**A wanted density of states near the Fermi level within a set of films that contain niobium**

We have 11 films that contain niobium and want one with a density of states near the Fermi level of 0.30 states/eV per atom, give or take 0.01 states/eV per atom. The density of states near the Fermi level is calculated with r2SCAN, using the unnamed plane-wave code, for one crystal at a time. Before starting, it helps to look at what is already known. The mean nearest-neighbour distance of each candidate has been calculated before and is given below.

| candidate | crystal structure | film | mean nearest-neighbour distance (Å) |
|---|---|---|---|
| ZrHfNbN3(11-20) | P3m1 | 4.8 Å | 2.1455 |
| NbWSi2C4(11-20) | P3m1 | 6.3 Å | 1.8858 |
| NbGe2(11-20) | P6_222 | 8.2 Å | 2.6257 |
| TaNb4Ru5(100) | C2/m | 19.9 Å | 2.6100 |
| Ta5Nb10As6N9(10-10) | – | 7 Å, As at the surface | 2.2992 |
| ZrTi2NbSi4(100) | – | 10 Å, Nb at the surface | 2.5454 |
| NbB(001) | Cmcm | 6.3 Å | 2.0493 |
| YNbN2(11-20) | P6_3/mmc | 4.7 Å | 2.0488 |
| Ta2NbC3(10-10) | P-3m1 | 5.5 Å | 2.0360 |
| Nb7Ru(100) | I4/mmm | 9.1 Å | 2.7118 |
| Nb3Si3SnAs2(100) | – | 10 Å, Sn at the surface | 2.5896 |

Earlier results for films that contain niobium suggest a trend: a larger mean nearest-neighbour distance usually comes with a higher density of states near the Fermi level. The choice of candidates follows this trend.

1. Our first calculation is for ZrHfNbN3(11-20), with a result of 0.46 states/eV per atom.
2. That is too high, so we turn to a crystal with a smaller mean nearest-neighbour distance: NbWSi2C4(11-20), with 1.8858 Å. It gives 0.18 states/eV per atom.
3. The linear estimate gives a mean nearest-neighbour distance of about 1.9971 Å. The nearest candidate left is Ta2NbC3(10-10), whose mean nearest-neighbour distance is 2.0360 Å, and its result is 0.30 states/eV per atom.

This crystal is the one we were looking for, since its result lies within the tolerance of the target.